Adjusting biaxial strain in the (10-10) plane to reach a chosen band gap in InBO3 (R-3c)

The band gap of InBO3 (R-3c) should come to 5.17 eV (tolerance 0.01 eV). The biaxial strain in the (10-10) plane is varied, and each setting is calculated with mBJ in VASP. Structures used here were first relaxed at the r2SCAN level. We can set up runs at -4.5, -3, -1.5 and 0 % and at no other setting.

At 0 % the result is 4.94 eV. Too low on the first run, which already used an extreme setting. The remaining choices all lie on one side. Trying −3 %: 5.13 eV.

Continuing past the last setting, −4.5 % is tried and yields 5.17 eV. This meets the target of 5.17 eV. Search ends.